We want to find, among 8 films with (111) faces, one with a surface energy of 0.83 J/m², give or take 0.03 J/m². Candidates are calculated one after another with PET-MAD-S 1.6+D3(BJ) in UPET 0.3.1. We already have the mean nearest-neighbour distances of all the candidates from earlier work:

```
candidate      crystal structure    film  mean nearest-neighbour distance (Å)
Li2Te(111)          antifluorite  14.9 Å                               2.7580
Mg2Ge(111)          antifluorite   7.4 Å                               2.7090
Li2S(111)           antifluorite  13.1 Å                               2.4225
Cs2SnI6(111)               Fm-3m  13.3 Å                               3.1249
SrF2(111)               fluorite  13.5 Å                               2.4837
Ag2O(111)                  Pn-3m  10.9 Å                               2.0516
Cs2SnBr6(111)              Fm-3m  12.5 Å                               2.8753
CaCl2(111)              fluorite   7.6 Å                               2.8883
```

The choice is guided by earlier results for films with (111) faces, in which candidates with a larger mean nearest-neighbour distance mostly have a lower surface energy.

A first calculation, for SrF2(111), yields a surface energy of 0.55 J/m². The value falls short of the target, which points to a smaller mean nearest-neighbour distance. The next candidate is Ag2O(111), with 2.0516 Å, giving 0.83 J/m². This is the crystal in question, found after two runs.